Which of 13 crystals that contain zirconium has a mean nearest-neighbour distance of 2.2856 Å, within 0.0300 Å? The mean nearest-neighbour distance is calculated for one candidate at a time, with MACE-MPA-0 in MACE 0.3.16. The mean atomic mass of each candidate is already known:

| candidate | mean atomic mass (u) |
|---|---|
| Zr2Ti3N5 (R-3m) | 39.61 |
| ZrHfIrP (Pm) | 123.23 |
| Zr2TiSnTe8 (P2/m) | 114.15 |
| ZrHfGe2N4 (Pmm2) | 58.88 |
| Zr2HfTiO8 (Immm) | 44.73 |
| ZrV2N3 (I4/mmm) | 39.19 |
| ZrTa2Mo3C6 (P2/m) | 67.75 |
| Zr2CN (Pmmm) | 52.12 |
| ZrHfCrN3 (Imm2) | 60.62 |
| Zr5Bi3As (P6_3/mcm) | 128.66 |
| ZrHf3Nb2N6 (P-3m1) | 74.71 |
| CaZrMoO6 (P312) | 35.92 |
| ZrSO (P2_13) | 46.43 |

We can use a trend here. Earlier results for crystals that contain zirconium show that the mean nearest-neighbour distance is mostly larger where the mean atomic mass is higher. This points to the next candidate.

The search begins with Zr2Ti3N5. It gives 2.1728 Å. Too low. We move to a higher mean atomic mass and pick Zr2CN (52.12 u). The result is 2.3084 Å. That is close enough to 2.2856 Å. The search ends after two runs.